### Which strain along [0001] under uniaxial stress gives Ga2InN3 (R3) the band gap we want?

Using r2SCAN in VASP, I look for the strain along [0001] under uniaxial stress at which the band gap of Ga2InN3 (R3) equals 1.222 eV, within 0.010 eV. You can choose among -0.8, 0, +0.8 and +1.6 %, since these are the settings at which runs can be done.

My first run, at 0 %, gives 1.194 eV.

Since the result is too low and one run shows no direction, I add a run at -0.8 %. It gives 1.244 eV. I have to stop without a setting that fits. -0.8 % and 0 % sit next to each other and bracket 1.222 eV, but each result is outside the tolerance. Of the two, -0.8 % comes closest at 1.244 eV. On a straight line between them, the target would be met at about -0.45 %.